## Search among crystals that contain ruthenium for a target density of states near the Fermi level

Here, 14 crystals that contain ruthenium are candidates, and the task is to find one whose density of states near the Fermi level is 0.231 states/eV per atom, within 0.030 states/eV per atom. Density of states near the Fermi level is calculated for each in turn with PBE in SIESTA 5.4.2. Relaxation of the structures had been done with PBEsol in advance.

The mean atomic mass of each candidate is already known and is listed below.

```
candidate   structure  mean atomic mass (u)
CoRu3            Pmm2                  90.5
CoRuBi2O6      P4/mmm                  67.4
IrRu            P-3m1                 146.6
Sr2HfRuO6        I4/m                  55.1
CoNiRuSi6        P3m1                  43.0
Sr2TiRuO6        I4/m                  42.0
Ta4CoRuMo2       R-3m                 134.5
LaTi2RuO6          Cm                  43.2
Sr2HfRuO6      P4/mmm                  55.1
AgRu             Cmmm                 104.5
Co5Ru3           P3m1                  74.7
CoRu3            Imm2                  90.5
Fe2RuBiO6          R3                  51.8
Al3CuPtRu        Pmmm                  73.4
```

For crystals that contain ruthenium, earlier results indicate that the density of states near the Fermi level is mostly higher where the mean atomic mass is higher, which informs the choice of candidate. For the first candidate, CoRu3 (Imm2), the result is 1.043 states/eV per atom. Too high. Next comes Sr2TiRuO6, whose mean atomic mass is lower at 42.0 u, and it gives 0.253 states/eV per atom. That value lies within the tolerance, and the search among crystals ends here after two runs.